Crystals of space group Cm that contain selenium: looking for a chosen longitudinal speed of sound

This search covers 12 crystals of space group Cm that contain selenium. The goal is a longitudinal speed of sound of 3.70 km/s within 0.09 km/s, and we calculate candidates one at a time using PBE in VASP. We already have the mean nearest-neighbour distance for all candidates from earlier calculations. Here they are:

```
candidate    mean nearest-neighbour distance (Å)
Cs2Rb2Se3S3                               2.7384
Mg3ZnSe4                                  2.5399
Cd3HgSe2S2                                2.6126
Rb2K2Se3S3                                2.6869
SnPb2SeS2                                 2.8781
Zn3CdSeS3                                 2.3942
Mg2Cd2TeSe3                               2.6469
Zn2Hg3Te4Se                               2.6883
Zn2Cd3TeSe4                               2.5818
Cs3KSe6                                   2.8684
MgZn3Se4                                  2.4965
Zn6Se5S                                   2.4411
```

Among crystals of space group Cm that contain selenium, a larger mean nearest-neighbour distance has mostly gone with a lower longitudinal speed of sound in earlier results. We use that to guide the choice.

Our first calculation is for Cd3HgSe2S2 and gives 3.50 km/s. Too low a value calls for a smaller mean nearest-neighbour distance. The candidate Zn2Cd3TeSe4, with 2.5818 Å, is calculated next and gives 3.64 km/s. That fits the target of 3.70 km/s, so this crystal is the answer.